### Sr2ZnN2 (I4/mmm): adjusting pressure to reach a wanted lattice parameter c

The aim here is a lattice parameter c of 12.8358 Å for Sr2ZnN2 (I4/mmm), accurate to 0.0400 Å, and the setting to vary is the pressure. All runs use PBE+D4 in CP2K 2026.2. The calculations are limited to a fixed set of settings, namely 0, 5, 10 and 20 GPa, and no values in between are available.

The first calculation is done at 10 GPa. It gives 12.4530 Å. The value so far is too low. Since pressure usually shortens the lattice parameters, the next setting should lie on the side this indicates, and so we take 0 GPa, which gives 12.8420 Å. This result is within the tolerance, so the search is finished.